At which biaxial strain in the (0001) plane does the density of HgO (P3_221) come to 10.405 g/cm³, within 0.020 g/cm³? The question was answered with PBE+D3(BJ) calculations carried out in VASP. Runs are available at -1.5, -0.75, 0, +0.75 and +1.5 % and at no other settings, which means the setting in question can only be one of these.

At 0 %, the first value obtained is 10.618 g/cm³. It is known that stretching a crystal usually lowers its density. With the current value too high, this pointed the search toward +0.75 %, and the run there gave 10.518 g/cm³. Drawing a straight line through the two most recent points puts the target at roughly +1.60 %, and the run at +1.5 %, the nearest available setting, yields 10.415 g/cm³. This satisfies the tolerance, and the search is complete.

Taken together, the runs described above are summarized below in the order of their execution.

| strain (%) | density (g/cm³) |
|---|---|
| 0 | 10.618 |
| 0.75 | 10.518 |
| 1.5 | 10.415 |